This section looks for the biaxial strain in the (100) plane at which the volume per atom of SiSe2 (Ibam) comes to 26.637 Å³ (to within 0.050 Å³). The calculations use LDA in CP2K 2026.2. The choice of settings is limited to -1.5, -0.75, 0, +0.75 and +1.5 %, and no further values can be calculated.

Starting at 0 %, we obtain 26.326 Å³. The current value is too low. It is known that stretching a crystal usually gives it more volume, so the appropriate next step is +1.5 %, for which the value is 26.881 Å³. From the last two runs, a linear estimate places the target near +0.84 %. The run at +0.75 %, the nearest available, yields 26.604 Å³. This is within the tolerance of the target, and the search is complete.